This section determines the pressure at which SiSn3C2 (P3m1) has a lattice parameter c of 11.85 Å, within 0.03 Å, using rVV10 in VASP. For this search, the permitted settings are 0, 2, 4 and 8 GPa and no others.

At 0 GPa, the first run gives 12.46 Å.

So far the value is too high. Since pressure usually shortens the lattice parameters, the next setting lies on the side that corrects this, and 2 GPa gives 12.20 Å.

The last two runs, joined by a straight line, point to about 4.7 GPa. Taking the nearest setting, 4 GPa, gives 12.04 Å.

From a linear estimate through the last two runs, the target lies at about 6.4 GPa. The closest setting, 8 GPa, gives 11.85 Å.

That is close enough to 11.85 Å, so the search stops after four runs.